We have 9 single layers. We look for one with an electron affinity of 5.8 eV, within 0.1 eV. Each candidate is calculated separately with LDA, using VASP 6.6.1. Start with what is known. Earlier calculations give the following band gaps for the candidates.

\begin{tabular}{lr}
\hline
candidate & band gap (eV) \\
\hline
HfSe2 & 0.33 \\
HfS2 & 1.00 \\
NbSI2 & 0.42 \\
WMo3Se2S6 & 1.80 \\
Sc2GeTe4 & 0.65 \\
PtSnSe4 & 0.73 \\
MgAl2H8 & 4.45 \\
HfO2 & 4.95 \\
ZrSn2Se6 & 0.16 \\
\hline
\end{tabular}

Earlier results for single layers show that those with a larger band gap mostly have a smaller electron affinity. We use this to choose the next candidate.

First we calculate HfSe2. This gives 5.2 eV. We are too low. A crystal with a smaller band gap should help. ZrSn2Se6 has 0.16 eV and gives 5.8 eV. So this is the crystal we wanted. The search took two runs.